**Choice of the biaxial strain in the (100) plane for a wanted volume per atom in Na2PtH4 (I4/mmm)**

The task is set for Na2PtH4 (I4/mmm). At which biaxial strain in the (100) plane does its volume per atom come to 12.5 Å³, within 0.1 Å³? Calculations with PBEsol in VASP are used to answer this. Calculations can be carried out at -3, -1.5, 0, +1.5 and +3 %, and at no other settings.

First, 0 % is tried. It gives 12.8 Å³.

The present value is too high. The side to search is set by a known relation: stretching a crystal usually gives it more volume. Accordingly −1.5 % is used. It yields 12.5 Å³. The result is close enough to 12.5 Å³, and the search is complete.